This brief looks for the biaxial strain in the (0001) plane at which LaNdO3 (P3m1) has a volume per atom of 14.78 Å³, to within 0.02 Å³. The calculations use LDA and are run with VASP. For reference, the available settings are -1.6, -0.8, 0, +0.8 and +1.6 %, and no others.

Starting at +0.8 %, the calculation gives 14.94 Å³. A value that is too high calls for a change of setting, and stretching a crystal usually gives it more volume. The next choice is 0 %, with a result of 14.85 Å³.

A linear estimate from the last two runs puts the target near -0.62 %. The closest setting that can be used is -0.8 %, and it gives 14.77 Å³. The result meets the target within the tolerance, which ends the search after three runs.